**Screening crystals that contain carbon for a given band gap**

This section searches 12 crystals that contain carbon for a band gap of 1.881 eV, with a tolerance of 0.090 eV. The band gap of each candidate is computed in turn with VASP at the HSE03 level. Structural relaxation had been carried out beforehand with PBE.

Known values of mean atomic mass for each candidate are given in the table.

```
candidate	structure	mean atomic mass (u)
Ag4SiCO6	C2	47.30
Ti2Si3C5	P3m1	24.00
HfSiC2	P6_3mc	57.65
Ta7WCN5	Amm2	109.47
HfSi2C3	P6_3mc	45.12
HfC	P6_3mc	95.25
Li4SiCO6	C2	13.65
SiCO4	Cmmm	17.35
Si5SnC6	P3m1	27.60
SiC2	P3m1	17.37
GeSiC2	P6_3mc	31.18
SiC7	P-43m	14.02
```

Among crystals that contain carbon, a higher mean atomic mass has mostly gone together with a smaller band gap in earlier results, and the choice was made accordingly.

The first candidate is Si5SnC6, with a band gap of 1.322 eV. The value is below the target, and Li4SiCO6, with a lower mean atomic mass of 13.65 u, is tried next. It gives 5.264 eV. A straight line through the last two results puts the target at a mean atomic mass of about 25.62 u. Of the crystals left, Ti2Si3C5 comes nearest, at 24.00 u, and gives 1.550 eV. A straight line through the last two results puts the target at a mean atomic mass of about 23.08 u. Of the candidates left, SiC2 comes nearest, with 17.37 u, and it gives 1.951 eV. The search ends here, as this crystal fits the target. In total, four runs were made.